Here we search among 13 crystals of space group I4/mmm for one with an elastic constant C12 of 105.10 GPa, within 2.00 GPa. Each candidate is calculated in turn with rigid-ion Morse in LAMMPS. Earlier calculations provide the mean nearest-neighbour distance of every candidate. We collect them in the following table.

```
candidate	mean nearest-neighbour distance (Å)
Ba2ZrO4	2.27
Sr3Al2O6	2.03
Ba2SnO4	2.24
CaZn2O3	2.08
Mg4ZnO5	2.10
Ba3Zr2O7	2.27
Ba3Sn2O7	2.24
Ba2TiO4	2.20
Sr2SiO4	2.06
Mg4MnO5	2.11
Mg5Zn2O7	2.10
Sr2TiO4	2.12
Ca4ZnO5	2.27
```

Among crystals of space group I4/mmm, a larger mean nearest-neighbour distance has mostly gone together with a lower elastic constant C12 in earlier results. This helps us decide which candidate to try.

1. For the first candidate, CaZn2O3, the calculation gives 94.30 GPa.
2. Too low, so we move to a smaller mean nearest-neighbour distance and try Sr3Al2O6 (2.03 Å). Its result is 154.11 GPa.
3. Drawing a straight line through the last two points, we expect the target at a mean nearest-neighbour distance of roughly 2.07 Å. Sr2SiO4, with 2.06 Å, is nearest among those left. Its result is 103.46 GPa.

This crystal meets the target of 105.10 GPa within the tolerance, which ends the search after three runs.